# Screening crystals that contain cobalt by their density of states near the Fermi level

The task is to pick, from 9 crystals that contain cobalt, one with a density of states near the Fermi level of 1.09 states/eV per atom, allowing 0.02 states/eV per atom either way. The density of states near the Fermi level of each candidate is calculated with vdW-DF in SIESTA, one at a time. Keep in mind that a different method, PBEsol, was used to relax the crystal structures before these calculations were done. The table below gives the known mean atomic mass of each candidate.

| candidate | mean atomic mass (u) |
|---|---|
| CoSi (CsCl type) | 43.5 |
| CoNi2PtMo4 (P4/mmm) | 94.4 |
| Co2Cu2Ag (R-3m) | 70.6 |
| KLaCo2O6 (P4/mmm) | 39.2 |
| Co2Pd (Immm) | 74.8 |
| CoNi2Cu4Pt (P4/mmm) | 78.2 |
| CoNi2PtRu4 (P4/mmm) | 97.0 |
| FeCo (Cmmm) | 57.4 |
| CoPd (Pmma) | 82.7 |

Earlier results for crystals that contain cobalt show that those with a higher mean atomic mass mostly have a higher density of states near the Fermi level. We used this to guide our choice of candidates.

Our first choice is FeCo, with a calculated density of states near the Fermi level of 0.86 states/eV per atom.

Since we are below the target, we look for a higher mean atomic mass. For CoNi2Cu4Pt it is 78.2 u, and the result is 1.22 states/eV per atom.

A straight line through the last two results puts the target at a mean atomic mass of about 70.7 u. Of the candidates left, Co2Cu2Ag comes nearest, with 70.6 u, and it gives 0.55 states/eV per atom.

If the result changes linearly with the mean atomic mass through the last two points, the target lies at about 76.7 u. We therefore take Co2Pd, whose mean atomic mass of 74.8 u is the closest left, and get 1.11 states/eV per atom.

This crystal fulfils the target of 1.09 states/eV per atom. It is the one we were looking for, found after four runs.